# Finding the pressure that gives LiCl (wurtzite) a chosen change in volume per atom

Which pressure gives LiCl (wurtzite) a change in volume per atom of -10.8 %, within 0.5 %? To find out, we calculate the change in volume per atom with PBE in VASP at several settings. The choice is restricted to 1, 2, 3 and 4 GPa, since these are the only settings at which a run can be made.

We begin at 4 GPa and obtain -11.7 %.

Starting at an end of the range gave a value that was too low. That leaves a single direction to search in, and the next choice is 3 GPa. It yields -9.4 %.

The search ends without a match. Of the two neighbouring settings 3 GPa and 4 GPa, whose results enclose -10.8 %, 4 GPa comes closest with -11.7 %, though still outside the tolerance. If we draw a straight line between the two results, it meets the target at about 3.6 GPa.